Determination of the biaxial strain in the (0001) plane that gives GaInAsP (R3m) a specified band gap

Calculations with HSE06 in VASP 6.6.1 are used to find the biaxial strain in the (0001) plane that brings the band gap of GaInAsP (R3m) to 0.81 eV within 0.01 eV. Structural relaxation was carried out in advance with LDA, not with the method used for the values reported here. Only the following settings can be evaluated: -2.4, -1.2, 0, +1.2 and +2.4 %.

The search begins at 0 %, which gives 0.87 eV. The result lies above the target. To establish the direction, a second run is carried out at +2.4 %, which yields 0.76 eV. A straight line through the last two runs reaches the target at about +1.3 %. The nearest available setting is +1.2 %, which gives 0.81 eV. The result agrees with the target of 0.81 eV within the tolerance, so no further runs are needed.

A summary of the runs, arranged in the order in which they were made, is given in the following table.

```
strain (%)  band gap (eV)
0                    0.87
2.4                  0.76
1.2                  0.81
```